**Data on CsF (rock salt): share of Cs replaced by Na and the resulting density**

This section records a search for the share of Cs replaced by Na that brings the density of CsF (rock salt) to 4.086 g/cm³, with a tolerance of 0.100 g/cm³. All runs use PBEsol in Quantum ESPRESSO. Calculations are available only at the following settings: 0, 25, 50, 75 and 100 %.

Starting at 25 %, the result is 4.278 g/cm³. That exceeds the target, but one point alone does not indicate which way to go. A second run at 75 % gives 3.206 g/cm³.

The target is enclosed by the runs at 25 % and 75 %, so the search moves to 50 %. This gives 3.744 g/cm³. The search ends without a suitable setting. The target of 4.086 g/cm³ lies between the results for the adjacent settings 25 % and 50 %, yet both fall outside the tolerance. The closer of the two is 25 %, with 4.278 g/cm³. A straight line between them reaches the target at roughly 34 %.